**Which of the point defects in crystals that contain arsenic has the wanted change in volume per atom**

Problem: which of 14 point defects in crystals that contain arsenic has a change in volume per atom of 4.430 %, to within 0.200 %? We calculate the change in volume per atom with WC in SIESTA, one candidate at a time.

The distance to the site's neighbours of every candidate is already known from previous calculations. The values are collected here:

```
candidate    crystal structure                      defect  mean distance to neighbours (Å)
Ba2Pd4BiAs3               I4mm                    12.5% Cu                             2.58
AlGaIn2As4                 R3m                      25% Ge                             2.50
Ga5As3P2                 I-4m2  Si-doped, cell of 30 atoms                             2.41
CaFe2As2                I4/mmm                      25% Ru                             2.39
Ga2SbAs                  P-4m2  Se-doped, cell of 32 atoms                             2.60
Rh2As             antifluorite                      25% Sb                             2.59
InAs               zinc blende  Te-doped, cell of 32 atoms                             2.83
GaTlAsP                   Pmm2                    12.5% Si                             2.36
SrPd2As2                P4/mmm                      25% In                             2.77
GaIn3AsN3                   Pm                    16.7% Cd                             2.22
AlIn3SbAsP2                 Pm                    8.33% Zn                             2.49
Li2AlAuAs2                 R3m                    12.5% Cd                             3.01
LiAsF6                     R-3  Si-doped, cell of 32 atoms                             1.71
BaPd2As2                P4/mmm                      25% Sb                             2.76
```

Earlier results for point defects in crystals that contain arsenic show that those with a larger distance to the site's neighbours mostly have a larger change in volume per atom. We use this to decide which candidate to try next.

Our first candidate, SrPd2As2 with 25% In, gives 6.184 %. The value exceeds the target. Next is Rh2As with 25% Sb, with a smaller distance to the site's neighbours, namely 2.59 Å. The calculation gives 4.320 %. This is the crystal that meets the target of 4.430 %, so the search is complete.